The biaxial strain in the (100) plane at which Hf2SiSnO8 (I-4m2) attains a specified minimum direct gap

At which biaxial strain in the (100) plane does the minimum direct gap of Hf2SiSnO8 (I-4m2) reach 2.92 eV, within 0.03 eV? This is determined here through PBEsol calculations in CP2K. The structures used here are those obtained from an earlier relaxation with r2SCAN. Results can be obtained at 0, +1.5, +3 and +4.5 %. Intermediate or additional settings are not available.

The search begins at 0 %, which gives 3.55 eV. An extreme setting was used for the first run, and the resulting value exceeded the target. The remaining settings all lie on one side of it. Of these, +3 % came next and gave 3.12 eV.

A straight line through the last two runs reaches the target at about +4.4 %. The nearest available setting, +4.5 %, gives 2.90 eV. The value is sufficiently close to the target of 2.92 eV, and the search is complete after three runs.